Finding the biaxial strain in the (110) plane that gives Sr2TaAlO6 (P4/mmm) a chosen mean nearest-neighbour distance

At what biaxial strain in the (110) plane does Sr2TaAlO6 (P4/mmm) reach a mean nearest-neighbour distance of 2.118 Å, to within 0.001 Å? Calculations with PET-OMat-S in UPET answer this. The runs are restricted to -0.75, 0, +0.75 and +1.5 %. No other settings can be used.

A first calculation at -0.75 % yields 2.091 Å. As stretching a crystal usually moves its atoms apart, and the result so far is too low, +0.75 % is tried next. It yields 2.111 Å. The linear estimate based on the last two results is about +1.27 %, so the next run is at +1.5 %, the nearest available setting. It gives 2.118 Å. The result lies within the tolerance, which ends the search after three runs.